Which of 14 crystals of space group P4/mmm that contain niobium has a density of 12.7 g/cm³, within 0.3 g/cm³? We calculate the density for one candidate at a time, with PET-OMAD-S in UPET. We already know the mean atomic mass for each candidate:

| candidate | mean atomic mass (u) |
|---|---|
| Ca2ScNbO6 | 31.40 |
| CsNb2TlO7 | 57.74 |
| HfNbN2 | 74.85 |
| K2NbSbO6 | 38.89 |
| Sr2TiNbO6 | 41.20 |
| TaNb | 136.93 |
| Ba2NbInO6 | 57.84 |
| TaNbCo6 | 78.43 |
| NbCo2Rh | 78.42 |
| TiNb2Al | 65.17 |
| Ti2NbRu3 | 81.97 |
| ZrNbC2 | 52.04 |
| TiNb4Ru5 | 92.48 |
| Ti2Ta2NbCo5 | 84.52 |

We draw on earlier results for crystals of space group P4/mmm that contain niobium. In these, a higher mean atomic mass mostly means a higher density. That steers the choice. We start with ZrNbC2. The result is 7.3 g/cm³. We need a higher value, so we move to a higher mean atomic mass. TiNb4Ru5 has 92.48 u and gives 10.1 g/cm³. The last two results give a linear estimate: a mean atomic mass of about 130.03 u. We take TaNb, at 136.93 u, as the nearest remaining candidate. It gives 12.9 g/cm³. This crystal fits the target of 12.7 g/cm³. We end the search here.